We search 10 sheets that contain iodine for an ionisation energy of 6.47 eV, with a tolerance of 0.02 eV, calculating one candidate at a time with r2SCAN+D3(BJ) in GPAW.

For each candidate the band gap is known from earlier work, and the values are shown below.

```
candidate,form,band gap (eV)
CdI2,2 layers,2.811
PbI2,4 layers,2.697
ZrIN,single layer,1.788
BiSbI6,single layer,2.591
CuI,"turned 180°, I over a hollow",2.332
CaI2,single layer,4.361
MgI2,2 layers,4.283
BiIO,3 layers,1.901
Mg4I5Br3,2 layers,4.395
SbI3,2 layers,2.373
```

In earlier results for sheets that contain iodine, crystals with a larger band gap have usually had a higher ionisation energy. The search makes use of this trend.

First, CdI2 is calculated, giving an ionisation energy of 6.62 eV. Since the value is too high, we try PbI2, whose band gap is smaller at 2.697 eV. The result is 6.46 eV. The target of 6.47 eV is met within the tolerance, so this is the crystal we wanted.